**Screening crystals that contain bromine for a target Debye temperature**

This memo reports a search among 11 crystals that contain bromine for one with a Debye temperature of 197.51 K, to within 3.00 K. Candidates are calculated one after another with PBEsol using VASP 6.6.1. The table below lists the volume per atom of each candidate, taken from earlier calculations.

<table>
<tr><th>candidate</th><th>volume per atom (Å³)</th></tr>
<tr><td>Tl3IBr2 (P-6m2)</td><td>36.85</td></tr>
<tr><td>CsRbIBr (I4/mmm)</td><td>40.03</td></tr>
<tr><td>Na2BrF (P4/mmm)</td><td>20.57</td></tr>
<tr><td>Cs2AgBiI5Br (I4mm)</td><td>41.25</td></tr>
<tr><td>CsCaBr3 (cubic perovskite)</td><td>36.00</td></tr>
<tr><td>CsGeBr3 (cubic perovskite)</td><td>32.62</td></tr>
<tr><td>LaScBr4Cl2 (Pm)</td><td>28.94</td></tr>
<tr><td>Na4IBr3 (Pm-3m)</td><td>27.77</td></tr>
<tr><td>Cs2Ge2Br3Cl3 (Cm)</td><td>31.94</td></tr>
<tr><td>Cs3BiSbBr9 (P3m1)</td><td>37.40</td></tr>
<tr><td>PbBr2 (fluorite)</td><td>32.04</td></tr>
</table>

For crystals that contain bromine, earlier results link a larger volume per atom to a lower Debye temperature in most cases. The choice of candidates follows that trend.

Starting with CsCaBr3 gives a Debye temperature of 177.22 K. With the result too low, the search moves to CsGeBr3, whose volume per atom is 32.62 Å³, a smaller value. It yields 187.09 K. The next choice follows a straight line through the last two results, which reaches the target at a volume per atom near 29.05 Å³. Nearest remaining is LaScBr4Cl2 (28.94 Å³), with 157.00 K. The result for LaScBr4Cl2 moved away from the target, against the rule of thumb, so volume per atom is not all that counts. The search continues. Since the result falls short, Na4IBr3 is chosen for its smaller volume per atom of 27.77 Å³. Result: 199.16 K. Result within tolerance: Na4IBr3, with 199.16 K. Runs made: four runs.